Crystals that contain selenium: a search by density

Our task is to find, among 15 crystals that contain selenium, a crystal whose density is 4.58 g/cm³, within 0.10 g/cm³. We use LDA in VASP 6.6.1 and calculate one candidate after another. We already have the mean atomic mass for all candidates, as listed here:

```
candidate,structure,mean atomic mass (u)
Al2SeO2,I4/mmm,33.0
VCoSe4,Cmmm,71.0
Mg2Pb3SeS4,Imm2,87.7
MnSe,Cmc2_1,67.0
Mg2Zn3Te4Se,Imm2,83.4
MgCd4SeS4,I-4m2,68.1
Cu2SeBr2,Pmmm,73.2
Mg3Te2Se,P3m1,67.8
GaIn3Se4,I-42m,91.3
MgMn2Se4,spinel,64.3
HgCdSe2,Pmn2_1,117.7
Mg4ZnCdSe6,P3m1,62.4
Pb3SeS2,P-3m1,127.4
Zn4PbSe5,Imm2,86.4
ZnCu2SiSe4,I-4,67.1
```

We can use a trend seen in earlier results for crystals that contain selenium. Those with a higher mean atomic mass mostly have a higher density, which tells us where to look. Our first candidate, VCoSe4, gives 6.50 g/cm³. Too high. So we look for a lower mean atomic mass and choose Al2SeO2, at 33.0 u. Its result is 4.56 g/cm³. This crystal matches the target of 4.58 g/cm³, so we are done after two runs.